## Progress report: thickness of a film with (110) faces and the band gap of Ti2N2O (Cmc2_1)

I am looking for the thickness of a film with (110) faces at which the band gap of Ti2N2O (Cmc2_1) comes to 2.16 eV (within 0.01 eV), using PBEsol in GPAW 26.7.0. I have set up calculations at 5.1, 10.3, 15.4 and 20.5 Å only. Settings between these values are not possible.

At 15.4 Å I get 2.12 eV. That is too low, but from one run I cannot yet say which way the setting should change. A second run at 20.5 Å gives 2.09 eV. Since the result moved away from the target, I reversed direction to 10.3 Å. There the value is 2.16 eV. This result lies within the tolerance, and I ended the search at this point.